To find the pressure at which the volume per atom of Al5AuW2 (P4/mmm) comes to 13.897 Å³ (within 0.050 Å³), I did a series of LDA calculations with SIESTA 5.4.2. Runs are possible at 0, 5, 10 and 15 GPa and at no setting in between.

The first run, at 10 GPa, gave 14.241 Å³. With the current value too high, and given that pressure lowers the volume per atom, the sensible next step was 15 GPa. It produced 13.925 Å³. That was close enough, so the search ended after two runs.